# Target density of InSb (wurtzite): scan over biaxial strain in the (0001) plane

The task was to find the biaxial strain in the (0001) plane at which the density of InSb (wurtzite) reached 5.279 g/cm³, within 0.010 g/cm³. This was answered with calculations using PBE in VASP 6.6.1. The available settings were -1.6, -0.8, 0, +0.8 and +1.6 %, and no runs were made at other values.

At 0 %, the first calculation gave 5.378 g/cm³.

So far the value had been too high. It is established that stretching a crystal usually lowers its density, so +1.6 % was chosen for the next run, and it gave 5.250 g/cm³.

Because the runs at 0 % and +1.6 % lay on either side of the target, the calculation was repeated at +0.8 %, between them, giving 5.312 g/cm³.

Both +0.8 % and +1.6 % were run, and their results bracketed 5.279 g/cm³ without either falling inside the tolerance. The nearer one was +1.6 %, which gave 5.250 g/cm³. Joining the two results by a straight line suggested that the target would be met at about +1.23 %.

The following table records every run, in the sequence in which it was done.

\begin{tabular}{lr}
\hline
strain (\%) & density (g/cm³) \\
\hline
0 & 5.378 \\
1.6 & 5.250 \\
0.8 & 5.312 \\
\hline
\end{tabular}